So we have 8 crystals of 5 elements to pick from. Target effective electron mass: 0.266 mₑ, tolerance 0.020 mₑ. Calculations are RPBE in VASP, one crystal at a time. The structures weren't relaxed with the same method. That was done beforehand with PBEsol.

We already know the band gap of each candidate from earlier calculations. Here they are.

```
candidate      structure  band gap (eV)
SiGeSnCO8           Imm2            2.2
HfSiGe4Sn2O16         P1            3.2
TiSiGeSnO8          Imm2            1.9
Mg2AlInP2O10        P2_1            4.0
SiGeSnPbO8          Imm2            0.6
MgZn2CdGe2O8        Imm2            1.4
Y2ScAlIn4N8         P3m1            1.0
HfSiGeSnO8          Imm2            2.1
```

We look at earlier results for crystals of 5 elements. Those with a larger band gap mostly show a larger effective electron mass. So we choose with that in mind.

Start with SiGeSnPbO8. It comes out at 0.173 mₑ. Below target. Next is Y2ScAlIn4N8, whose band gap is larger, at 1.0 eV. We get 0.180 mₑ. The value is too low, so we move to a larger band gap. We take MgZn2CdGe2O8 (1.4 eV) and get 0.257 mₑ. That is close enough to 0.266 mₑ. We are done after three runs.